We have 15 crystals that contain phosphorus. We want one with a minimum direct gap of 7.52 eV, give or take 0.20 eV. Each candidate is calculated separately with HSE06@PBE in GPAW. One point on the geometry. The structures come from an earlier relaxation with PBE.

One thing is known in advance: the mean atomic mass. This table gives it for each candidate.

| candidate | mean atomic mass (u) |
|---|---|
| AlGa2P3 (I-4m2) | 43.23 |
| AgPS3 (C2/m) | 47.00 |
| Li2ZnCdP2 (R3m) | 42.27 |
| ZnSiP2 (I-42d) | 38.85 |
| GePSe3 (P2_1/c) | 68.10 |
| Al5Sb2As2P (Cm) | 55.92 |
| Al2In4AsP5 (Pm) | 61.92 |
| In6AsP5 (P3m1) | 76.56 |
| Li2NbPO6 (R3) | 23.38 |
| LaZnPO (P4/nmm) | 62.82 |
| AlPO4 (P3_221) | 20.33 |
| PH4F (P6_3mc) | 9.00 |
| Al3InP4 (P3m1) | 39.96 |
| Ga2AsP (Pmn2_1) | 61.34 |
| Li2TaPO6 (R-3) | 32.18 |

Among crystals that contain phosphorus, earlier results link the two properties. A higher mean atomic mass mostly comes with a smaller minimum direct gap. That guides the next choice. We start with Li2ZnCdP2. The result is 1.62 eV. Too low. We move to PH4F, whose mean atomic mass is lower at 9.00 u. That gives 7.42 eV. That is close enough to the target. This crystal is the one, and it took two runs to find.